The question considered here is the biaxial strain in the (0001) plane at which Ge2Sn4Te5Se (P3m1) attains a mean nearest-neighbour distance of 2.972 Å, with a tolerance of 0.004 Å. Calculations with SevenNet-0, carried out in SevenNet, are used to answer it. Calculations are available only at -3, -1.5, 0, +1.5 and +3 %.

A first calculation at +3 % yields 3.009 Å.
So far the result is too high. It is known that stretching a crystal usually moves its atoms apart. The search therefore moves to +1.5 %, and the result there is 2.989 Å.
A straight line through the two most recent results suggests the target near +0.2 %. The closest available setting is at 0 %, and there the value is 2.970 Å.
This meets the target of 2.972 Å. The search ends at 0 %, with 2.970 Å, after three runs.